## Finding the share of S replaced by Te that gives Li2S (antifluorite) a chosen heat capacity at 300 K

The aim is to set the share of S replaced by Te so that Li2S (antifluorite) reaches a heat capacity at 300 K of 22.77 J/(K·mol of atoms), to within 0.08 J/(K·mol of atoms). Calculations with PBEsol in VASP are used for this. Runs are only possible at 0, 25, 75 and 100 %.

Run one, at 100 %, returns 22.92 J/(K·mol of atoms). Starting at an extreme setting gave a value that was too high. Only one direction is now open. The next run uses 75 % and returns 22.73 J/(K·mol of atoms). This is within the tolerance, so the search ends. To hit 22.77 J/(K·mol of atoms) exactly, one would need about 80.3 %, by interpolation between the runs.